Using PBEsol in GPAW, we look for the biaxial strain in the (0001) plane at which the in-plane stress of Al3Cu2 (P-3m1) equals −6.0 GPa to within 0.5 GPa. Keep in mind that calculations are available only at -2, -1, +1 and +2 %, so the answer has to be one of these settings.

At +2 %, the first calculation yields 4.6 GPa. So far the result is too high. Recall that more stretching needs more tensile stress. Following that, we try +1 % next and obtain 2.5 GPa. A straight line through the last two runs reaches the target at about −3.0 %. The nearest available setting is −2 %, which gives −5.8 GPa. This meets the target of −6.0 GPa within the tolerance, so no further runs are needed.

All runs discussed so far are collected below in the order in which they were made.

```
strain (%)  in-plane stress (GPa)
2                             4.6
1                             2.5
−2                           −5.8
```